## Finding the biaxial strain in the (001) plane that sets the volume per atom of CsGaRe2O6 (P4/mmm)

Which biaxial strain in the (001) plane gives CsGaRe2O6 (P4/mmm) a volume per atom of 13.130 Å³, within 0.030 Å³? Runs with PBEsol in VASP 6.6.1 are used to find it. Runs are available only at -3, -2, -1 and 0 %.

Run one is at 0 % and gives 13.328 Å³. So far the result is too high. Because stretching a crystal usually gives it more volume, the search moved to −2 %. That run gave 12.899 Å³.

From a straight line through the last two runs, the target lies at about −0.9 %. At −1 %, the nearest setting, the result is 13.113 Å³. The target of 13.130 Å³ is reached within the tolerance. The search ends here after three runs.